### Search among crystals of four elements for a target density

Sought is a crystal among 13 crystals of four elements whose density is 4.990 g/cm³ (within 0.200 g/cm³). Candidates are calculated one after the other with LDA, using VASP.

The mean atomic mass is already known for each candidate and is listed below.

```
candidate   structure  mean atomic mass (u)
Ba2ScSbS6       Fm-3m                  63.4
Mg2Sn3SeS4       Imm2                  61.2
Cd2Sn2Se3S        R3m                  91.4
FeNi4PdPt2       Pmmm                  98.4
HfSi4Ge6Sn       C222                  70.4
MgMn2BiSb        P3m1                  93.0
Al2Ga2InP5       Imm2                  46.3
MgZrAlIr        F-43m                  83.7
HfTi2CN2        P-3m1                  52.4
ZnHg3Se2S2       P3m1                 111.2
MnFe2Ni8Pt       Pmmm                  69.3
YTaSi2O8        I-4m2                  37.8
Sc4GaCuO8       F-43m                  31.5
```

For crystals of four elements, earlier results indicate that the density is mostly higher when the mean atomic mass is higher. This trend was applied when selecting candidates.

The first candidate is Cd2Sn2Se3S, for which 6.565 g/cm³ is obtained.

The result is above the target. HfSi4Ge6Sn, whose mean atomic mass is lower (70.4 u), is calculated next, and 5.055 g/cm³ is obtained.

Since the result lies within the tolerance of the target, the search among the crystals is ended here, after two runs.